Selecting a crystal from crystals of three elements by its band gap

In this section I try to find which of 13 crystals of three elements has a band gap of 3.754 eV to within 0.200 eV, calculating the band gap of one candidate after another with HSE06 in the unnamed plane-wave code. The crystal structures used here had already been relaxed with PBEsol before these calculations were carried out.

Each candidate is listed below together with its mean atomic mass, which was known in advance.

```
candidate	structure	mean atomic mass (u)
KH2N	I-4	13.8
Zn2CuO3	Imm2	40.4
Co3Ni2Cu3	P2/m	60.6
Cu2AuSn	P3m1	110.7
Ca3CdO4	P4/mmm	37.1
Mn4SiGe3	R3	58.2
MgCO3	R-3c	16.9
Sc2Cl3F3	P-6m2	31.7
WPbO5	Amm2	67.3
LuGaO3	C2/m	58.5
Lu2Y2O	P4/mmm	108.8
Ta3NbO10	Pm	56.8
NbFeO4	Cmmm	35.5
```

Previous results for crystals of three elements reveal a tendency for a higher mean atomic mass to accompany a smaller band gap, and the candidates were chosen with this in mind. I started with Ca3CdO4, and its band gap comes out as 3.277 eV. The result is too low, which points to a lower mean atomic mass. The next candidate is therefore Sc2Cl3F3, with a mean atomic mass of 31.7 u, and it gives 3.753 eV. This meets the target of 3.754 eV within the tolerance, so the search ends with this crystal after two runs.